Which biaxial strain in the (11-20) plane gives AuPd (R-3m) the wanted volume per atom

Calculations with PBEsol in VASP serve to determine the biaxial strain in the (11-20) plane at which AuPd (R-3m) reaches a volume per atom of 16.220 Å³, within 0.040 Å³. Calculations can be carried out only at the following settings: -3, -1.5, 0, +1.5 and +3 %.

The first run, at 0 %, gives 15.729 Å³. Physically, stretching a crystal usually gives it more volume. The value so far being too low, the next run uses +1.5 % and produces 15.967 Å³. From a linear estimate through the last two runs, the target lies near +3.1 %. The run at +3 %, the closest available, gives 16.244 Å³. Here the result falls within the tolerance, which concludes the search.

Listed in the following table are all runs, in the order they were made.

| strain (%) | volume per atom (Å³) |
|---|---|
| 0 | 15.729 |
| 1.5 | 15.967 |
| 3 | 16.244 |